The question here is at which pressure the volume per atom of Sr3SbN (Pm-3m) reaches 26.61 Å³, within 0.08 Å³. Calculations with rev-vdW-DF2 in CP2K 2026.2 are used to answer it. Only the settings 0, 1, 2 and 3 GPa can be used for the calculations.

We start at 0 GPa, which gives 28.20 Å³. With the result too high, the choice of the next setting follows from the fact that pressure lowers the volume per atom. Running 1 GPa gives 27.63 Å³. A linear estimate from the last two runs puts the target at about 2.8 GPa. We run the nearest available setting, 3 GPa, and get 26.63 Å³. With this result inside the tolerance, the search for 26.61 Å³ is complete after three runs.

The table below lists every run described above, in the order in which they were carried out.

```
pressure (GPa)  volume per atom (Å³)
0                              28.20
1                              27.63
3                              26.63
```